# Finding a crystal with a chosen Debye temperature among crystals that contain lutetium

Which of these 13 crystals that contain lutetium has a Debye temperature of 302.4 K, within 10.0 K? We calculate the Debye temperature with PET-OMat-S in UPET 0.3.1, one candidate at a time.

Here are the candidates together with their known mean atomic mass.

| candidate | structure | mean atomic mass (u) |
|---|---|---|
| LuYV2O8 | I-4 | 41 |
| Lu3Sc5Se | P-62m | 92 |
| LuBO3 | R-3c | 47 |
| LuRu | CsCl type | 138 |
| LuIn3C3 | P6_3/mmc | 79 |
| LuScOs4 | P6_3mc | 163 |
| LuMnRh2 | Heusler | 109 |
| LuScGaAu | F-43m | 122 |
| Lu5Y2GaN8 | P4/mmm | 77 |
| Lu2NiSi3 | P-6m2 | 82 |
| Lu2FeCoC2 | Pmmm | 81 |
| LuTlSe2 | R-3m | 134 |
| Lu2Fe3Si5 | Ibam | 66 |

Among crystals that contain lutetium, a higher mean atomic mass has mostly gone with a lower Debye temperature in earlier results. This tells us where to look first.

1. The search starts at Lu2FeCoC2, and the Debye temperature we obtain is 356.1 K.
2. The result is above the target, so the next candidate should have a higher mean atomic mass. We take Lu3Sc5Se, whose mean atomic mass is 92 u, and get 249.2 K.
3. The linear estimate gives a mean atomic mass of about 87 u. The nearest candidate left is Lu2NiSi3, whose mean atomic mass is 82 u, and its result is 307.5 K.

So this crystal fits the target within the tolerance, and we stop here.